Finding the shear strain between [100] and [010] that gives Zr3HfO8 (Pmm2) the wanted static permittivity

The question here is at which shear strain between [100] and [010] the static permittivity of Zr3HfO8 (Pmm2) reaches 53.74, within 0.20. I answer it with calculations using PBEsol in VASP. For reference, the settings that can be run are 0, +1.5, +3 and +4.5 %. Values in between cannot be computed directly.

The run at 0 % comes out at 52.26. The starting point was the extreme setting, and the value it produced was too low. Because no setting lies further out, the remaining candidates are all on one side. Running +3 % gives 53.73. That is close enough to the target of 53.74, and the search stops after two runs.